**Dependence of the in-plane stress of NiSiGe (half-Heusler) on biaxial strain in the (001) plane**

Aim: to find the biaxial strain in the (001) plane at which the in-plane stress of NiSiGe (half-Heusler) reaches -2.792 GPa, within 0.300 GPa. Method: PBEsol calculations in VASP. Only the settings -2, -1, +1 and +2 % are available for the calculations.

Starting at +1 %, the calculation yields 1.543 GPa. The current result is too high. It is known that more stretching needs more tensile stress, so the search moves to -1 %, where the value is -1.371 GPa. A straight line through the last two runs reaches the target at about -2.0 %. The nearest available setting is -2 %, which gives -2.934 GPa. The value is within the tolerance, which ends the search after three runs.

For reference, the complete set of runs is given below in the order of execution.

<table>
<tr><th>strain (%)</th><th>in-plane stress (GPa)</th></tr>
<tr><td>1</td><td>1.543</td></tr>
<tr><td>-1</td><td>-1.371</td></tr>
<tr><td>-2</td><td>-2.934</td></tr>
</table>